This brief looks among 8 single layers for one with an electron affinity of 5.0 eV, with a tolerance of 0.1 eV. Runs use TPSS in VASP, one candidate at a time. The crystal structures were relaxed beforehand with r2SCAN. I start from the band gaps of the candidates, which earlier calculations provide:

\begin{tabular}{lr}
\hline
candidate & band gap (eV) \\
\hline
BiSbSe3 & 0.70 \\
Ga3TeSe2 & 1.77 \\
BiSbTe3 & 0.83 \\
AlGa3In4Se2S6 & 2.10 \\
GaSe & 2.08 \\
GaTe & 1.62 \\
Al2In2SeS3 & 2.30 \\
BiSbS3 & 0.93 \\
\hline
\end{tabular}

Among single layers, a larger band gap has mostly gone with a smaller electron affinity in earlier results. This guides which candidate I try next.

My first run is for GaTe. The electron affinity is 3.5 eV. Since the value falls short, I move to a smaller band gap and choose BiSbTe3 (0.83 eV). The result is 4.4 eV. The result is below the target. Next is BiSbSe3, whose band gap is smaller at 0.70 eV. It gives 5.0 eV. This crystal fits the requirement. Search complete.